### Screening crystals of space group Cm by maximum zone-centre phonon frequency without LO shift

Here the search runs over 8 crystals of space group Cm. The aim is a maximum zone-centre phonon frequency without LO shift of 323.4 cm⁻¹, within 30.0 cm⁻¹, and each candidate is calculated separately with SevenNet-0+D3(BJ) in SevenNet 0.13.0.

Earlier calculations give the bulk modulus of every candidate. These values are collected in the following table.

| candidate | bulk modulus (GPa) |
|---|---|
| PtSn2SeS5 | 44 |
| La2SiGeO7 | 105 |
| BiSb3Te5Se | 43 |
| Bi3SbTe4Se2 | 44 |
| Y2SiGeO7 | 129 |
| Sc2SiGeO7 | 140 |
| ScGa2InO6 | 118 |
| Sc2Cd3SnO8 | 98 |

In earlier results for crystals of space group Cm, the crystals whose bulk modulus is higher mostly have a maximum zone-centre phonon frequency without LO shift that is higher. This trend guides the choice. Starting with Sc2SiGeO7, we find a maximum zone-centre phonon frequency without LO shift of 1054.5 cm⁻¹. This is too high, so the next candidate should have a lower bulk modulus: PtSn2SeS5, with a bulk modulus of 44 GPa. It gives 303.5 cm⁻¹. With this, the crystal that matches the target of 323.4 cm⁻¹ has been found.